To identify a crystal with an electron affinity of 2.66 eV (tolerance 0.07 eV) among 11 sheets that contain lead, PBE calculations were run in GPAW for one candidate at a time.

Values of the mean nearest-neighbour distance from earlier calculations are given for all candidates in the table that follows.

| candidate | mean nearest-neighbour distance (Å) |
|---|---|
| SnPbBr4 | 3.0386 |
| Sn2Pb2S3O | 2.4356 |
| Pb2SeS | 2.7555 |
| Pb2TeSe | 2.9174 |
| SnPbI2Br2 | 3.1112 |
| PbBi2Te4 | 3.1548 |
| Pb3Br4Cl2 | 2.9952 |
| PbBrCl | 2.9796 |
| PbF2 | 2.5038 |
| SnPbI4 | 3.2334 |
| SnPbCl4 | 2.8971 |

Earlier results for sheets that contain lead had shown a tendency for those with a larger mean nearest-neighbour distance to have a larger electron affinity as well, and the search made use of this. The initial candidate, SnPbBr4, gave an electron affinity of 4.32 eV. Since the value exceeded the target, the next candidate had a smaller mean nearest-neighbour distance. This was Sn2Pb2S3O (2.4356 Å), which gave 2.55 eV. From the last two results, a straight line indicated a mean nearest-neighbour distance of about 2.4731 Å. Of the crystals not yet calculated, PbF2 (2.5038 Å) was closest and gave 3.58 eV. No further candidate was calculated. Taken together, the results and the search rule indicated mean nearest-neighbour distance between 2.4356 Å and 2.5038 Å for the wanted crystal, yet no untried candidate had a value there. Of all the results, that of Sn2Pb2S3O came closest, with 2.55 eV.